Using PBE in VASP, we search for the biaxial strain in the (001) plane at which the density of MnFeNi6 (P4/mmm) equals 8.58 g/cm³ to within 0.02 g/cm³. The only settings at which we can run the calculation are -1.2, 0, +1.2 and +2.4 %.

At +1.2 %, the first calculation gives a value of 8.45 g/cm³. We know that stretching a crystal usually lowers its density. With the current value too low, this points us toward 0 %, and the run there gives 8.54 g/cm³.

Going on in the same direction, to -1.2 %, because the last step did not go far enough, we obtain 8.64 g/cm³. The search ends without a setting that hits the target. The results for the neighbouring settings -1.2 % and 0 % bracket 8.58 g/cm³, but neither lies within the tolerance. Interpolating linearly between them, the target would be reached at about -0.5 %, while the closest actual result is that of 0 %, 8.54 g/cm³.